### Finding the pressure at which Pd3Se2 (R32) reaches a wanted volume per atom

At which pressure does the volume per atom of Pd3Se2 (R32) reach 16.98 Å³, within 0.07 Å³? We answer this with PBEsol calculations in the unnamed code. Runs can be performed at 0, 2.5, 5, 7.5 and 10 GPa, but not at any intermediate setting.

The first calculation, at 0 GPa, yields 18.33 Å³. So far the value is too high. We know that pressure lowers the volume per atom, so the search continues with 5 GPa and obtains 17.58 Å³. By a linear estimate the target lies near 9.0 GPa. The nearest setting we can use is 10 GPa, which gives 16.98 Å³. This lies within the tolerance, which completes the search.

For reference, all of these runs are collected below in the order they were carried out.

| pressure (GPa) | volume per atom (Å³) |
|---|---|
| 0 | 18.33 |
| 5 | 17.58 |
| 10 | 16.98 |